Our task is to find, among 12 crystals of space group I-4, a crystal with a maximum zone-centre phonon frequency without LO shift of 236.85 cm⁻¹, within 30.00 cm⁻¹. Each candidate gets its own PET-OMat-S calculation in UPET. We know the volume per atom of every candidate from earlier calculations. The table shows them.

\begin{tabular}{lr}
\hline
candidate & volume per atom (Å³) \\
\hline
MgSi2GeAs4 & 24.238 \\
Si4GePbN8 & 11.232 \\
Zn2GeSnAs4 & 24.936 \\
ZnCu2PbS4 & 21.164 \\
Hg2GeSnAs4 & 28.201 \\
LiSiBO4 & 9.730 \\
GeSnSe4 & 32.197 \\
Al4GaP5 & 20.886 \\
VPO4 & 17.987 \\
BaNiSnTe4 & 32.531 \\
AlGaAu2S4 & 21.541 \\
Zn4SiSnO8 & 12.906 \\
\hline
\end{tabular}

We lean on a trend from earlier results. In crystals of space group I-4, the ones with a larger volume per atom mostly show a lower maximum zone-centre phonon frequency without LO shift, and that tells us where to look.

We try LiSiBO4 first and find 970.96 cm⁻¹. That is too high, so we pick a crystal with a larger volume per atom: Hg2GeSnAs4, at 28.201 Å³, which gives 229.94 cm⁻¹. That is the one we want, so we stop the search after two runs.